# Progress report: searching crystals that contain lutetium for a given band gap

The question is which of 11 crystals that contain lutetium has a band gap of 3.3 eV, within 0.1 eV. I answer it by calculating the candidates one after another with HSE06 in VASP 6.6.1.

Earlier calculations already provide the formation energy of each candidate. I list these values here.

| candidate | structure | formation energy (eV/atom) |
|---|---|---|
| Lu4GeSnTe2 | I-4 | −0.6390 |
| LaLu3Y2O9 | Cm | −3.6504 |
| Lu2VBiO8 | I-4 | −2.5399 |
| Lu2GeTe | I-42d | −0.7097 |
| LaLuS3 | Pnma | −2.3482 |
| Lu2NiO4 | I4/mmm | −2.7915 |
| LuYN2 | P-3m1 | −1.9082 |
| LuGaO3 | cubic perovskite | −2.4778 |
| LuVO4 | I4_1/a | −3.1023 |
| LuAl2BiO6 | P4/mmm | −2.6631 |
| LiLuRhSb | F-43m | −1.0181 |

Among crystals that contain lutetium, earlier results show that a higher formation energy mostly goes with a smaller band gap. I let this guide which candidate to try.

First I calculated Lu2VBiO8, and the band gap is 3.5 eV. The value is above the target. I therefore chose LuGaO3, with its higher formation energy of −2.4778 eV/atom, and got 4.6 eV. The result for LuGaO3 moved away from the target, against the rule of thumb, so the formation energy is not all that counts. I continue the search. Since the result is too high, I moved to LuYN2, whose formation energy is higher at −1.9082 eV/atom. The result is 1.0 eV. A straight line through the last two results puts the target at a formation energy of about −2.2721 eV/atom. Of the remaining candidates, LaLuS3 comes nearest (−2.3482 eV/atom), and it gives 3.4 eV. This is the crystal I was looking for, so the search ends after four runs.